The aim is to determine the pressure for which ZrTiO4 (P-4m2) attains a density of 5.565 g/cm³, within a tolerance of 0.020 g/cm³. The calculations are carried out in Quantum ESPRESSO with PBEsol. Calculations are available only at the following settings: 0, 3, 6 and 12 GPa.

At 3 GPa, the initial calculation yields 5.494 g/cm³. So far the result is too low. It is known that pressure raises the density. The search therefore moves to 12 GPa, which yields 5.726 g/cm³. The straight line defined by the last two runs meets the target at approximately 5.8 GPa. The next run is therefore made at 6 GPa, the nearest available setting, giving 5.576 g/cm³. With this result inside the tolerance, the search is complete after three runs.